The thickness of a film with (100) faces is sought at which BaSi (Cmcm) has a density of states near the Fermi level of 0.861 states/eV per atom, within 0.020 states/eV per atom, using calculations with PBEsol in the unnamed code. Calculations are available only at 4.9, 7.4, 9.9 and 12.3 Å.

A first calculation at 4.9 Å gives 0.996 states/eV per atom.

The first run, at the extreme end of the available settings, gives a value above the target, so only the settings on one side remain. The next is 9.9 Å, which gives 0.731 states/eV per atom.

The results at 4.9 Å and 9.9 Å bracket the target. A run at 7.4 Å, between the two, gives 0.849 states/eV per atom.

This falls within the tolerance, which concludes the search.